The question is which of 12 crystals of four elements has a volume per atom of 12.1 Å³, within 0.9 Å³. The volume per atom is calculated for one candidate at a time with PBE in VASP 6.6.1.

As a guide, the mean atomic mass of all candidates is listed here.

```
candidate	mean atomic mass (u)
ScZrMn12P7 (Pm)	48.20
YFeNi3B (P6/mmm)	55.27
BaNiPd3C (Pnma)	87.88
LaNb2AlO8 (Cm)	39.97
HoNi6Si2Ge4 (P6/mmm)	66.44
Ho2HfV2Ga6 (Pmmn)	93.51
Ti2NbRu4W (Pmmm)	97.09
AlGaIn4Sb6 (Pm)	107.21
TiNiPt2Si4 (Pm)	76.13
Ba4Zn2BiSb3 (Cm)	125.43
CaAl2Ga2O7 (P-1)	28.79
CoNiRuSi6 (P3m1)	43.02
```

For crystals of four elements, earlier results show that those with a higher mean atomic mass mostly have a larger volume per atom. That helps decide which candidate to try next.

I started with HoNi6Si2Ge4, whose volume per atom comes out as 13.5 Å³. This is too high. Going to a lower mean atomic mass leads to ScZrMn12P7, at 48.20 u, which gives 12.3 Å³. So this is the one, and the search ends after two runs.